We look for the share of Mg replaced by Zn that brings the density of MgO (rock salt) to 5.711 g/cm³, with a tolerance of 0.200 g/cm³. Each run uses RPBE in SIESTA. You can run the calculation only at 0, 25, 50, 75 and 100 %.

Run one uses 100 % and returns 6.478 g/cm³.

The first value is too high, and the setting behind it already lies at the edge of the range. The remaining candidates all lie on one side, and 75 % comes next. It yields 5.701 g/cm³.

That meets the target within the tolerance. The search ends here, after two runs.

Exactly 5.711 g/cm³ corresponds to about 75.3 %, interpolated between the runs.